The aim is to find, among 16 crystals of two elements, one with a density of 8.63 g/cm³, within 0.30 g/cm³. Candidates are calculated one by one with revPBE+D3 in VASP. For guidance, the mean atomic mass of each candidate is given here.

```
candidate	mean atomic mass (u)
Co2As (P-6m2)	64
TiO2 (C2/m)	27
EuS (rock salt)	92
NiO (rock salt)	37
HoSe (CsCl type)	122
BeTe (zinc blende)	68
GaAs (zinc blende)	72
GaF (zinc blende)	44
Au2Pb (cubic Laves)	200
Al2O3 (R-3)	20
AlN (rock salt)	20
TaS2 (CdI2 type)	82
PtS2 (CdI2 type)	86
RhH (zinc blende)	52
InHg (rock salt)	158
MoSe2 (P6_3/mmc)	85
```

The choice draws on earlier results for crystals of two elements: there, a higher mean atomic mass usually comes with a higher density.

1. The first run, on EuS, yields 6.27 g/cm³.
2. Below the target. Next is HoSe, whose mean atomic mass is higher at 122 u, giving 8.77 g/cm³.

This crystal is the one sought, and the search ends.